Calculations with r2SCAN in the unnamed plane-wave code, carried out for one candidate at a time, are used to find which of 9 lead-doped crystals has a change in volume per atom of 4.399 % within 0.100 %. The table below lists the distance to the site's neighbours of each candidate, taken from earlier calculations.

| candidate | crystal structure | defect | mean distance to neighbours (Å) |
|---|---|---|---|
| K2Al2Sb2O7 | P-3m1 | Pb-doped, cell of 26 atoms | 2.088 |
| Zn3Al2SnO8 | Cm | Pb-doped, cell of 28 atoms | 2.191 |
| NbGaO4 | C2/m | Pb-doped, cell of 36 atoms | 2.272 |
| GeNi2O4 | spinel | Pb-doped, cell of 28 atoms | 2.075 |
| AlIn4Sb5 | Cm | Pb-doped, cell of 30 atoms | 2.965 |
| GaCdSbS | R3m | Pb-doped, cell of 28 atoms | 2.847 |
| Ga5Pd | I4/mcm | Pb-doped, cell of 24 atoms | 2.677 |
| Bi | R-3m | Pb-doped, cell of 32 atoms | 3.349 |
| MnGaGe | P4/nmm | Pb-doped, cell of 24 atoms | 2.893 |

Among lead-doped crystals, a larger distance to the site's neighbours has in earlier results mostly gone together with a smaller change in volume per atom, and the selection follows this relation.

Pb-doped MnGaGe is taken first and gives 4.106 %. This is too low, so a crystal with a smaller distance to the site's neighbours is taken next: Pb-doped GaCdSbS, whose distance to the site's neighbours is 2.847 Å. It gives 3.150 %. With Pb-doped GaCdSbS, the result moves away from the target, which shows that the distance to the site's neighbours is not all that counts. The search is continued. Since the result is too low, Pb-doped Ga5Pd is chosen next for its smaller distance to the site's neighbours (2.677 Å). Its calculation yields 4.394 %. The result matches the target of 4.399 % within the tolerance, so this is the crystal that was looked for.